The question is at which strain along [100] under uniaxial stress the band gap of AlIn5N6 (Cm) reaches 0.285 eV, within 0.006 eV. Calculations with LDA in SIESTA answer it. The permitted settings are 0, +0.75, +1.5 and +2.25 %. Runs at other settings are not possible.

Run one is at +2.25 %. It gives 0.265 eV.

The opening run used the extreme setting at one end. Its value lay below the target. The remaining candidates all lie on one side of it. Of these, +1.5 % comes next. It yields 0.297 eV.

No available setting meets the target of 0.285 eV. The two neighbouring settings +1.5 % and +2.25 % bracket it. Both results fall outside the tolerance. The nearest is +1.5 %, which gives 0.297 eV. Linear interpolation puts the target near +1.78 %.